**Locating the biaxial strain in the (001) plane at which KCl (rock salt) attains a given minimum direct gap**

Using PBE0@PBE in GPAW 26.7.0, we determined the biaxial strain in the (001) plane required for the minimum direct gap of KCl (rock salt) to equal 7.295 eV within 0.010 eV. Prior to these calculations, all structures were relaxed with PBE. Runs are available at -3.6, -2.4, -1.2 and 0 % and at no other settings.

We began at 0 %, which yielded 7.098 eV.
The result at the limiting setting was too low, which left a single direction open for the search. The value obtained with -2.4 % was 7.228 eV.
A linear estimate based on the last two runs places the target near -3.6 %. We therefore calculated at -3.6 %, the closest available setting, and obtained 7.291 eV.
With this value inside the tolerance, the search was concluded.